Screening crystals of three elements by shear modulus

We search 11 crystals of three elements for a shear modulus of 214.33 GPa within 7.00 GPa, calculating each candidate separately with MACE-MPA-0 in MACE 0.3.16. The following table lists the mean nearest-neighbour distance for each candidate, taken from earlier calculations.

| candidate | mean nearest-neighbour distance (Å) |
|---|---|
| ZnCo2Se4 (spinel) | 2.418 |
| VCrB4 (Immm) | 1.895 |
| MnCd3O4 (Pm-3m) | 2.361 |
| HfCd2O4 (Pbam) | 2.144 |
| Ti2InGe (P6_3/mmc) | 2.613 |
| Mg3Hg2Se5 (I-4m2) | 2.634 |
| W2MoN3 (P-6m2) | 2.168 |
| Li18SbAs5 (P-62m) | 2.571 |
| Co2PdPt (P2_1/m) | 2.582 |
| Zn2CdO3 (P3m1) | 2.044 |
| Co3IrSi4 (R3) | 2.337 |

For crystals of three elements, earlier results link a larger mean nearest-neighbour distance to a lower shear modulus in most cases, and the choice of the next candidate follows this trend.

The first candidate is HfCd2O4, with a shear modulus of 42.68 GPa. The result falls short of the target. We pick VCrB4, with a smaller mean nearest-neighbour distance of 1.895 Å, and obtain 219.19 GPa. With this result inside the tolerance, the search is complete.